For Li2HfWO6 (C2), the strain along [001] under uniaxial stress that brings the volume per atom to 12.811 Å³ within 0.020 Å³ was sought through calculations with PBE in VASP 6.6.1. No settings other than -1.6, -0.8, 0, +0.8 and +1.6 % can be used in the calculations.

Initially, a value of 12.606 Å³ was obtained at 0 %.

Because stretching a crystal usually gives it more volume, a value that is too low indicates on which side the next setting should lie. Accordingly, +0.8 % was tried, with a result of 12.713 Å³.

According to a straight line through the two latest results, the target lies at about +1.53 %. At +1.6 %, the nearest possible setting, 12.824 Å³ was obtained.

As this falls within the tolerance, no further settings were examined.